**Which of the crystals of space group Cmmm meets a target entropy at 298 K**

Here we search 12 crystals of space group Cmmm for an entropy at 298 K of 27 J/(K·mol of atoms), to within 1 J/(K·mol of atoms). Each candidate is calculated in turn with PBEsol, using VASP 6.6.1. From previous calculations, the volume per atom of every candidate is known. The table lists them.

```
candidate,volume per atom (Å³)
Si3SnO8,8.88
TaMo3,15.86
TiMo3,15.36
Si2GeSnO8,9.28
Al3Pt5,14.41
NbMo3,15.81
Al3Pd5,14.14
ScZrCo4Si4,13.20
Al4RuOs,13.73
TaMo,16.36
TaNbAl6,15.62
ScAlIn2N4,11.27
```

The choice is guided by a trend seen earlier for crystals of space group Cmmm: those with a larger volume per atom tend to have a higher entropy at 298 K.

Candidate one is TaNbAl6, and it gives 23 J/(K·mol of atoms).

The result is below the target. Moving to a larger volume per atom, we try TaMo (16.36 Å³), which gives 32 J/(K·mol of atoms).

Using a linear estimate, a volume per atom of about 15.95 Å³ should hit the target. The best match left is TaMo3, with 15.86 Å³, and its result is 30 J/(K·mol of atoms).

The result is above the target. Moving to a smaller volume per atom, we try NbMo3 (15.81 Å³), which gives 29 J/(K·mol of atoms).

Result: no crystal found. The expected volume per atom is somewhere between 15.62 Å³ and 15.81 Å³, going by the data so far and the rule used to pick candidates. No untried candidate lies in that interval. For reference, the closest value came from NbMo3: 29 J/(K·mol of atoms).